The question is at which strain along [110] under uniaxial stress the volume per atom of ZnGa2O4 (spinel) reaches 10.437 Å³, within 0.010 Å³. We answer it with HSE06 calculations in the unnamed plane-wave code. Any run has to use one of -1.5, 0, +1.5 and +3 %. Settings in between are not available.

We start at 0 % and get 10.344 Å³. The current value is too low, and stretching a crystal usually gives it more volume. So the next run uses +1.5 %. The result is 10.407 Å³.

Good direction, not there yet. Going further to +3 % gives 10.468 Å³. +1.5 % and +3 % are neighbouring settings, and the target of 10.437 Å³ lies between their results. Neither result is within the tolerance, though. The closer one is +1.5 %, at 10.407 Å³. A straight line between the two results reaches 10.437 Å³ at about +2.2 %.